Tuning the birefringence of Cs2SeBr6 (Fm-3m) by varying the strain along [111] under uniaxial stress

At which strain along [111] under uniaxial stress does the birefringence of Cs2SeBr6 (Fm-3m) reach 0.0249, within 0.0030? Answered by PBEsol calculations in VASP. Only -1.2, 0, +1.2 and +2.4 % are available as settings.

Beginning at 0 %: 0.0000. Too low. A second run at +2.4 % shows which way to go. It gives -0.0445. A straight line through the last two results points to about -1.3 %. -1.2 % is the nearest setting and gives 0.0234. This lies within tolerance. No further runs are needed.